Screening crystals that contain hafnium for a target volume per atom

Task: among 12 crystals that contain hafnium, find one with a volume per atom of 23.53 Å³ ± 0.40 Å³. Each candidate is calculated separately with rVV10 in the unnamed plane-wave code. Already available for every candidate is its mean atomic mass:

| candidate | structure | mean atomic mass (u) |
|---|---|---|
| Hf3Te5Se | R3 | 139 |
| HfTaNb2S8 | C2/m | 67 |
| HfTe2 | CdI2 type | 145 |
| HfSn2Se2S4 | C2/m | 78 |
| HfTi2Se6 | P-31m | 83 |
| ZrHfTe2Se2 | P2/m | 114 |
| Sr2HfSnO6 | P4/mmm | 57 |
| HfSnTe2Se2 | P3m1 | 118 |
| Hf3TaSe6S2 | P2/m | 105 |
| Zr2Hf3SeS9 | Cm | 72 |
| ZrHf2Se5S | P3m1 | 97 |
| Hf3TiS8 | P-3m1 | 70 |

In earlier results for crystals that contain hafnium, mean atomic masses and volumes per atom mostly rise together: a higher mean atomic mass, a larger volume per atom. The selection follows this trend.

HfTaNb2S8 comes first and gives 20.53 Å³. Since that is too low, HfTi2Se6, with a higher mean atomic mass of 83 u, is next. Result: 23.59 Å³. That is the crystal sought. Search complete after two runs.